## Candidates among crystals of space group Pmm2 that contain oxygen for a wanted density

The target was a density of 3.8 g/cm³, within 0.2 g/cm³. The candidates were 12 crystals of space group Pmm2 that contain oxygen. I calculated one at a time, with MACE-MPA-0+D3(BJ) in MACE. The mean atomic mass is already known for every candidate. Here it is:

<table>
<tr><th>candidate</th><th>mean atomic mass (u)</th></tr>
<tr><td>KLaHf2O6</td><td>63.10</td></tr>
<tr><td>Li2TaNbO6</td><td>38.37</td></tr>
<tr><td>Ba2ScNbO6</td><td>50.85</td></tr>
<tr><td>ZnSn3O4</td><td>60.69</td></tr>
<tr><td>HfTi2VO8</td><td>37.76</td></tr>
<tr><td>Hf3SnO8</td><td>65.18</td></tr>
<tr><td>BaHf2PbO6</td><td>79.75</td></tr>
<tr><td>Ba2HfTiO6</td><td>59.70</td></tr>
<tr><td>TiCdCl2O2</td><td>43.86</td></tr>
<tr><td>Mg2ZrGeO6</td><td>30.85</td></tr>
<tr><td>SrZr2PbO6</td><td>57.33</td></tr>
<tr><td>ZrSnO4</td><td>45.66</td></tr>
</table>

The choice follows a trend seen for crystals of space group Pmm2 that contain oxygen: where the mean atomic mass is higher, the density is mostly higher too.

ZrSnO4 came first, with a result of 5.9 g/cm³.

That is too high, so I picked a crystal with a lower mean atomic mass: Mg2ZrGeO6, at 30.85 u. It gave 3.9 g/cm³.

This one fits, so I stopped here.